## Searching crystals of space group P4/mmm for a target mean nearest-neighbour distance

I looked for a crystal among 11 crystals of space group P4/mmm with a mean nearest-neighbour distance of 2.56 Å, give or take 0.03 Å. Each candidate was calculated in turn with PBEsol in GPAW.

The candidates, with their known mean atomic mass:

| candidate | mean atomic mass (u) |
|---|---|
| AlTlAs2 | 95.30 |
| MgCoO2 | 28.81 |
| AlCu9Pt2 | 82.42 |
| Hg2SeS | 128.05 |
| SnPbTe2 | 145.28 |
| Ba2TiRuO6 | 51.96 |
| CeHfO4 | 63.77 |
| Ba2FeHgO4 | 74.39 |
| MnFe2Sn | 71.33 |
| FePt3 | 160.27 |
| GaFe2Co3 | 59.70 |

I chose the next candidate using a trend from earlier results for crystals of space group P4/mmm: where the mean atomic mass is higher, the mean nearest-neighbour distance is mostly larger as well.

For AlTlAs2, the first one I calculated, the mean nearest-neighbour distance is 2.78 Å. To bring the value down I chose Ba2FeHgO4, with a lower mean atomic mass (74.39 u). It gives 2.23 Å. From a linear estimate over the last two runs, the mean atomic mass should be about 86.94 u. The closest remaining candidate is AlCu9Pt2 at 82.42 u, which gives 2.57 Å. This crystal is the match, and the search is finished after three runs.